Target for ZrWMo2N4 (P2/m): a density of 10.425 g/cm³, within 0.007 g/cm³. I vary the pressure and calculate each setting with r2SCAN in VASP. Runs are possible at 0, 1.5, 3 and 4.5 GPa only, so I have to work with those points.

First run at 0 GPa: 10.285 g/cm³.

The value so far is too low. Since pressure raises the density, I moved to 3 GPa, which gives 10.376 g/cm³.

A straight line through the last two runs reaches the target at about 4.6 GPa. The nearest available setting is 4.5 GPa, which gives 10.421 g/cm³.

The result matches the target of 10.425 g/cm³ closely enough, so I end the search.